The task is to find which of 9 crystals that contain magnesium has a density of 3.834 g/cm³, within 0.050 g/cm³. The density is calculated for one candidate at a time, with PBEsol+D4 in GPAW.

Known values of the mean atomic mass for the candidates are these.

| candidate | mean atomic mass (u) |
|---|---|
| MgAl2Ge2 (P-3m1) | 44.71 |
| MgSi (P4/mmm) | 26.20 |
| MgCdS2 (P4/mmm) | 50.21 |
| MgS (rock salt) | 28.18 |
| MgAl2C2 (P-3m1) | 20.46 |
| MgO2 (R-3m) | 18.77 |
| MgS3 (Pmm2) | 30.12 |
| MgB2 (P6/mmm) | 15.31 |
| MgBr2 (CdI2 type) | 61.37 |

Among crystals that contain magnesium, a higher mean atomic mass mostly goes with a higher density. Earlier results show this. The choice of candidate follows from it.

A first calculation for MgCdS2 gives 4.546 g/cm³. Too high. The next pick is MgS3, whose mean atomic mass is lower, at 30.12 u. The result is 2.831 g/cm³. Linear estimate: the target lies at a mean atomic mass of about 41.87 u. Among those left, MgAl2Ge2 is closest, with 44.71 u. It gives 3.860 g/cm³. It matches the target of 3.834 g/cm³. The search stops after three runs.